Which of 14 zinc-doped crystals has a maximum gap near the Fermi level of 3.44 eV, within 0.10 eV? We calculate the maximum gap near the Fermi level of one candidate at a time with r2SCAN+rVV10 in the unnamed code. Earlier work has calculated the change in volume per atom for all candidates. The table lists them.

| candidate | crystal structure | defect | change in volume (%) |
|---|---|---|---|
| Ga3InN4 | P6_3mc | Zn-doped, cell of 32 atoms | 0.26 |
| MgAl2O4 | Cmcm | Zn-doped, cell of 70 atoms | 0.69 |
| GeSb2Te4 | R3m | Zn-doped, cell of 28 atoms | 0.18 |
| YGa2N3 | P3m1 | Zn-doped, cell of 24 atoms | 0.47 |
| ScAlGaInO6 | R3 | Zn-doped, cell of 40 atoms | 1.31 |
| CuInS2 | P-4m2 | Zn-doped, cell of 32 atoms | -1.73 |
| PbTe | rock salt | Zn-doped, cell of 32 atoms | 0.01 |
| CdSiP2 | I-42d | Zn-doped, cell of 32 atoms | 0.72 |
| GeBi2Te4 | R-3m | Zn-doped, cell of 28 atoms | -1.81 |
| GaCd2AgTe4 | I-42m | Zn-doped, cell of 32 atoms | -0.45 |
| LiO | P6_3/mmc | Zn-doped, cell of 72 atoms | 1.07 |
| AgInTe2 | I-42d | Zn-doped, cell of 32 atoms | -1.85 |
| GeSe | Pnma | Zn-doped, cell of 32 atoms | 0.83 |
| AlIn3P4 | P-42m | Zn-doped, −2.4% biaxial strain in the (001) plane, cell of 32 atoms | -0.06 |

For zinc-doped crystals, earlier results link the two properties: where the change in volume per atom is larger, the maximum gap near the Fermi level is mostly larger too. That pattern steers the search.

We begin with Zn-doped GeSe, which gives 1.15 eV. Since the value lies below the target, we choose Zn-doped ScAlGaInO6 for its larger change in volume per atom, 1.31 %. Its result is 3.46 eV. This crystal fits the target, and the search finishes after two runs.